Finding the pressure at which Al2B4PN5 (Cm) reaches a target lattice parameter c

We look for the pressure at which Al2B4PN5 (Cm) has a lattice parameter c of 8.077 Å. A difference of 0.010 Å is allowed. The runs use LDA in SIESTA. The choice is limited to 0, 0.5, 1 and 1.5 GPa. A run at a setting in between is not possible.

At 0 GPa, the first run gives 8.097 Å.

From physics we know that pressure usually shortens the lattice parameters. The current value is too high, so we move to 1 GPa. The result is 7.990 Å.

The runs at 0 GPa and 1 GPa bracket the target. The next run is at 0.5 GPa, in between. The result is 8.041 Å.

The search ends without a match. The settings 0 GPa and 0.5 GPa are next to each other, and 8.077 Å lies between their results. Both miss the tolerance. 0 GPa comes closest, at 8.097 Å. Linear interpolation between the two gives about 0.18 GPa.